For ZnS (zinc blende), the aim is a lattice parameter a of 5.35 Å, within 0.03 Å, by adjusting the share of Zn replaced by Be. Each run is calculated with PET-OMAD-S in UPET 0.3.1. No settings other than 0, 25, 50, 75 and 100 % were accessible to the calculations.

Starting at 100 %, the result is 4.84 Å. The value from the first run, made at an extreme setting, lies below the target. With the search thus confined to one side, 50 % follows and gives 5.10 Å. A linear estimate from the last two runs puts the target near 2 %. The closest setting available is 0 %, which gives 5.36 Å. With this value inside the tolerance, no further runs are needed.

The following table gives all runs in the order of their execution.

| share replaced (%) | a (Å) |
|---|---|
| 100 | 4.84 |
| 50 | 5.10 |
| 0 | 5.36 |